Among 9 crystals that contain ruthenium, we look for one whose mean nearest-neighbour distance comes to 2.59 Å within 0.01 Å, calculating the mean nearest-neighbour distance with PW91 in GPAW for one candidate after another. For guidance we have the mean atomic mass of each candidate, which is known in advance and given in the following table.

| candidate | mean atomic mass (u) |
|---|---|
| CoNiRuSi6 (P3m1) | 43.02 |
| TiNbRu2 (Heusler) | 85.73 |
| NiPdRuSi6 (P3m1) | 48.30 |
| NiPdPtRu (Pmmm) | 115.32 |
| NbIrRu2 (Heusler) | 121.82 |
| NiRu (P4/mmm) | 79.88 |
| RuSi2 (fluorite) | 52.41 |
| RuAs2 (Pnnm) | 83.64 |
| AgRu (P4/mmm) | 104.47 |

For crystals that contain ruthenium, earlier results suggest a simple guide: a higher mean atomic mass usually comes with a larger mean nearest-neighbour distance. The choice of candidates follows this rule.

The first candidate is NbIrRu2, whose mean nearest-neighbour distance comes out as 2.70 Å. The value is above the target, and the next candidate is therefore TiNbRu2, whose mean atomic mass of 85.73 u is lower. Its result is 2.71 Å. With TiNbRu2 the result moves away from the target rather than towards it. The mean atomic mass is thus not all that matters, though it still guides the further search. To bring the result down, a crystal with a lower mean atomic mass is chosen, namely RuSi2 at 52.41 u, and it yields 2.47 Å. The value is below the target, and the next candidate is therefore NiRu, whose mean atomic mass of 79.88 u is higher. Its result is 2.59 Å. The value lies within the tolerance, so this is the crystal the search was meant to find.